Search among crystals that contain zinc for a crystal with the wanted formation energy

Candidates come from a set of 12 crystals that contain zinc, and LDA calculations in CP2K give the formation energy of each in turn until one reaches −0.5671 eV/atom, within 0.0600 eV/atom.

For each candidate, earlier calculations supply the mean nearest-neighbour distance, shown in the table that follows.

| candidate | structure | mean nearest-neighbour distance (Å) |
|---|---|---|
| ZnTe | wurtzite | 2.6079 |
| ZnTeH4N2 | P2_1 | 1.3564 |
| Zn3Te2Se | C2/m | 2.6566 |
| ZnCd3Se4 | Pm | 2.5189 |
| Zn2SeS | P4/nmm | 2.4756 |
| ZnHg3Te4 | P-43m | 2.6930 |
| Zn2AlAgO4 | I-42m | 1.8721 |
| Zn2GaAgS4 | I-42m | 2.3032 |
| ZnCu3O4 | P4mm | 1.9306 |
| Zn5TeSeS3 | Imm2 | 2.3652 |
| MgZnO2 | Pmn2_1 | 1.9557 |
| ZnSnP2 | I-42d | 2.3795 |

The search draws on earlier results for crystals that contain zinc, which show that a larger mean nearest-neighbour distance mostly comes with a higher formation energy.

1. First, we calculate Zn2GaAgS4 and obtain −0.7741 eV/atom.
2. This is too low, so the next candidate has a larger mean nearest-neighbour distance: Zn2SeS, at 2.4756 Å. It gives −0.5293 eV/atom.

This crystal matches the target of −0.5671 eV/atom, so no further candidate is needed.